## Search for a target Debye temperature among crystals that contain silicon

From a set of 13 crystals that contain silicon, a crystal with a Debye temperature of 521 K, within 10 K, is to be found. For this, PET-OMat-S calculations in UPET are carried out on one candidate after another. The table below gives the known mean atomic mass of every candidate.

| candidate | mean atomic mass (u) |
|---|---|
| NiPdSi4 (R-3m) | 46 |
| Zr3VRuMoSi3 (Pm) | 67 |
| HfSiGe2O8 (C2) | 40 |
| FePtSiGe (P2_1) | 88 |
| CoRu2Si6 (P-3m1) | 48 |
| VCo2SiGe (Cmcm) | 54 |
| Ti4Al3Si4Ge (C2) | 38 |
| TiTaSi2 (Immm) | 71 |
| Mn2SiO4 (spinel) | 29 |
| Si3GeC2 (P3m1) | 30 |
| Co4Mo4SiGe3 (P-43m) | 72 |
| HfCoNiSi2 (P4/nmm) | 70 |
| Ni3Pt5Si3Ge (Pm) | 109 |

In earlier results for crystals that contain silicon, the mean atomic masses and Debye temperatures mostly move in opposite directions: a higher mean atomic mass goes with a lower Debye temperature. The search draws on this.

The first crystal taken up is FePtSiGe, and its Debye temperature is found to be 301 K. To bring the result up, a candidate with a lower mean atomic mass is needed. The next calculation is for HfSiGe2O8, with a mean atomic mass of 40 u, and gives 277 K. Contrary to the rule of thumb, the calculation for HfSiGe2O8 moved the result away from the target. The mean atomic mass is thus not all that matters, and further candidates are examined. To bring the result up, a candidate with a lower mean atomic mass is needed. The next calculation is for Mn2SiO4, with a mean atomic mass of 29 u, and gives 622 K. On a linear estimate from the last two results, the target corresponds to a mean atomic mass of about 32 u. The nearest remaining candidate is Si3GeC2, with 30 u. It gives 528 K. After four runs, Si3GeC2 is found to meet the target, with 528 K.